## Share of S replaced by Te required for a target mean nearest-neighbour distance in NbAg3S4 (P-43m)

To find at which share of S replaced by Te the mean nearest-neighbour distance of NbAg3S4 (P-43m) comes to 2.374 Å, within 0.006 Å, we ran calculations with LDA in GPAW. Runs are possible at 0, 25, 50 and 75 % and at no other setting.

The first run, at 50 %, gives 2.455 Å. The result is too high. To see which way to move, a second run is made at 75 %, giving 2.497 Å. Drawing a straight line through the last two results gives about 2 % for the target. The closest setting that can be run is 0 %. It gives 2.377 Å. This meets the tolerance, and no further runs are needed.